Among 14 crystals of the NiAs type, one with a longitudinal speed of sound of 3.158 km/s, within 0.100 km/s, was searched for by calculating candidates one by one with PBEsol in VASP 6.6.1.

The mean nearest-neighbour distance of each candidate, known from earlier calculations, is listed in the following table.

```json
[
  {"candidate": "CoRh", "mean nearest-neighbour distance (Å)": 2.5669},
  {"candidate": "AlAg", "mean nearest-neighbour distance (Å)": 2.7698},
  {"candidate": "TiS", "mean nearest-neighbour distance (Å)": 2.4493},
  {"candidate": "CoSb", "mean nearest-neighbour distance (Å)": 2.5514},
  {"candidate": "NiSe", "mean nearest-neighbour distance (Å)": 2.4645},
  {"candidate": "InSn", "mean nearest-neighbour distance (Å)": 3.0596},
  {"candidate": "CoCu", "mean nearest-neighbour distance (Å)": 2.4555},
  {"candidate": "AuSn", "mean nearest-neighbour distance (Å)": 2.8150},
  {"candidate": "ScSe", "mean nearest-neighbour distance (Å)": 2.7159},
  {"candidate": "CdS", "mean nearest-neighbour distance (Å)": 2.7185},
  {"candidate": "PtSb", "mean nearest-neighbour distance (Å)": 2.7484},
  {"candidate": "YSb", "mean nearest-neighbour distance (Å)": 3.0942},
  {"candidate": "AgPt", "mean nearest-neighbour distance (Å)": 2.7700},
  {"candidate": "ThBi", "mean nearest-neighbour distance (Å)": 3.2408}
]
```

Guided by earlier results for crystals of the NiAs type, candidates were chosen on the basis that a larger mean nearest-neighbour distance mostly goes with a lower longitudinal speed of sound among them.

For YSb, the first candidate, the calculated longitudinal speed of sound is 4.362 km/s. Being too high, the value calls for a larger mean nearest-neighbour distance. For ThBi, with 3.2408 Å, the result is 3.150 km/s. The search among crystals stopped here, with the sought crystal identified after two runs.